## Which of the crystals that contain niobium has the wanted formation energy

So here's the problem: of 15 crystals that contain niobium, which one has a formation energy of -0.49 eV/atom, to within 0.04 eV/atom? We'll compute the formation energy one candidate at a time, with PET-MAD-S 1.6 in UPET.

So before starting, here is the mean nearest-neighbour distance of each candidate, as found in earlier calculations.

```
candidate   structure  mean nearest-neighbour distance (Å)
Nb2W2CN3         Cmmm                               2.1478
Nb4P4SeS3          C2                               2.4788
Ta2NbV3N6        P31m                               1.9160
Ta2NbV2C5          Cm                               2.1306
TiNb             Pmmn                               2.7269
NbPF             Cmmm                               2.2785
NbV2Si6          C2/m                               2.5558
TaNbMoSi6          P2                               2.5513
ZrTiNb2Si4       Pmmm                               2.6112
ScNbH2           Pmmm                               1.9471
Nb2WMo           Cmmm                               2.7870
NbCu2Pt        P4/mmm                               2.6889
Zr2NbRuN4        Cmmm                               2.2218
NbPd3          I4/mmm                               2.7531
TaNb3Sb4         Pmm2                               2.7987
```

Earlier results for crystals that contain niobium show that those with a larger mean nearest-neighbour distance mostly have a higher formation energy. That gives us a way to choose the next candidate.

We start with Nb4P4SeS3, and its formation energy comes out at -0.93 eV/atom. The result is below the target, so we pick a crystal with a larger mean nearest-neighbour distance, namely TaNb3Sb4 at 2.7987 Å, and get -0.14 eV/atom. If we draw a straight line through the last two points, the target sits at a mean nearest-neighbour distance near 2.6570 Å. The closest remaining candidate is NbCu2Pt, at 2.6889 Å, which gives -0.06 eV/atom. The rule of thumb doesn't hold for NbCu2Pt: the result got further from the target, so other things matter besides the mean nearest-neighbour distance. We're over the target, so the next candidate should have a smaller mean nearest-neighbour distance. TaNbMoSi6 has 2.5513 Å, and it comes out at -0.46 eV/atom. That meets the target of -0.49 eV/atom within the tolerance, so this crystal is the answer. The search took four runs.